A target formation energy among crystals of space group I-4

The task is to find, among 11 crystals of space group I-4, a crystal with a formation energy of -0.598 eV/atom, to within 0.100 eV/atom, calculating one candidate at a time with PBE in VASP.

To start with, this is the mean nearest-neighbour distance of each candidate from earlier calculations:

| candidate | mean nearest-neighbour distance (Å) |
|---|---|
| TaOsBi2O8 | 1.9741 |
| Sc2CdO4 | 2.0287 |
| BaFeSnTe4 | 2.7837 |
| ZrWS4 | 2.2944 |
| AlGaHg2S4 | 2.4400 |
| MgSi2GeP4 | 2.3398 |
| Cu2GePbSe4 | 2.5221 |
| LaScTaNbO8 | 1.9671 |
| MgSi2GeAs4 | 2.4620 |
| ZnCdSn2Sb4 | 2.7547 |
| MgSi2GeN4 | 1.8811 |

So, going by earlier results for crystals of space group I-4, a larger mean nearest-neighbour distance mostly means a higher formation energy, and that is how the candidate is chosen.

We start with TaOsBi2O8, and its formation energy comes out as -1.520 eV/atom. We're below the target, so we pick ZrWS4, whose mean nearest-neighbour distance of 2.2944 Å is larger. That gives -0.585 eV/atom. So the search stops here, since this crystal is the one we were after, found after two runs.